Searching crystals that contain nickel for a target density

We search 16 crystals that contain nickel for a density of 5.5 g/cm³, with a tolerance of 0.3 g/cm³. Candidates are calculated one by one using MACE-MPA-0 in MACE. Each candidate's mean atomic mass is already available. The table lists it.

```
candidate      structure  mean atomic mass (u)
Al2CoNi             P4mm                    43
CoNi6Pd             Pmm2                    65
TaCoNi3Ge           P3m1                    81
Fe3NiSi8            Pmmm                    38
MnFe2CoNi2Pt2       C2/m                    92
NbNiPt              Imm2                   116
NiCu2Ir             P3m1                    95
Ni2AgAu             Pmm2                   106
CoNi                Pmmn                    59
CoNiRu              P3m1                    73
Al2Ni2Cu            P3m1                    47
Ni7Sn4             P-6m2                    81
Al2Ni               C2/c                    38
TiNiPdPtSi4           Pm                    65
Ti2NiPtSi4            Pm                    58
Al8NiAgIr2          C222                    64
```

The search is guided by earlier results for crystals that contain nickel: where the mean atomic mass is higher, the density is mostly higher too.

For CoNi, the first candidate, the calculation gives 9.0 g/cm³. The result exceeds the target. We pick a crystal with a lower mean atomic mass, Fe3NiSi8 at 38 u, and obtain 4.7 g/cm³. Drawing a straight line through the last two results gives a mean atomic mass of about 42 u for the target. Next, then, is Al2CoNi (43 u), with 5.7 g/cm³. This is the crystal the search was looking for.